To find the share of V replaced by Nb at which V3Sn (Pm-3n) has a lattice parameter a of 5.20 Å (within 0.01 Å), calculations were run with AM05 using VASP 6.6.1. The settings covered by the runs are 0, 16.7, 66.7, 83.3 and 100 %. No other settings can be checked with this data.

At 83.3 %, the first calculation gives 5.22 Å. Since the value is too high and the direction is not yet known, a second run is made at 100 %. The result is 5.27 Å. This step went the wrong way. Trying 16.7 %, on the other side, gives 4.98 Å. With the target somewhere between the results at 16.7 % and 83.3 %, the next setting is 66.7 %, and the result is 5.16 Å. Between the neighbouring settings 66.7 % and 83.3 %, the result passes through the target of 5.20 Å. Neither of the two results is within the tolerance, however, so no setting is accepted. The closest result comes from 83.3 % and is 5.22 Å. A linear estimate places the target at about 78 %.